The Fermi velocity of 10 crystals of three elements is to be calculated with LDA+SOC in FLEUR MaX-R8.1, one candidate at a time, until one meets 8.4 ×10⁵ m/s within 0.1 ×10⁵ m/s. All structures had previously been relaxed with r2SCAN, a different method from the one used for the properties.

The candidates and their known mean atomic mass are listed below.

\begin{tabular}{lrr}
\hline
candidate & structure & mean atomic mass (u) \\
\hline
NbAlC2 & P4/mmm & 36.0 \\
TiNbC2 & P4/mmm & 41.2 \\
AlCu2Ru & Heusler & 63.8 \\
HfTaC2 & P4/mmm & 95.9 \\
HfNbC2 & P4/mmm & 73.9 \\
ZrAlCu2 & Heusler & 61.3 \\
ZrNbC2 & P4/mmm & 52.0 \\
AlCu2Pt & Heusler & 87.3 \\
TaNbC2 & P4/mmm & 74.5 \\
TiTaC2 & P4/mmm & 63.2 \\
\hline
\end{tabular}

For crystals of three elements, earlier results indicate that the Fermi velocity is mostly higher where the mean atomic mass is higher, and the search made use of this.

We begin with NbAlC2, which gives 4.7 ×10⁵ m/s. This is too low, so a crystal with a higher mean atomic mass comes next: HfNbC2, whose mean atomic mass is 73.9 u. It gives 6.9 ×10⁵ m/s. With the result too low, the search moves to AlCu2Pt, whose mean atomic mass of 87.3 u is higher, and obtains 9.8 ×10⁵ m/s. A linear estimate from the last two results places the target near a mean atomic mass of 80.8 u, so we take TaNbC2, the closest remaining candidate at 74.5 u, which yields 8.4 ×10⁵ m/s. With 8.4 ×10⁵ m/s, TaNbC2 meets the target of 8.4 ×10⁵ m/s, and the search ends after four runs.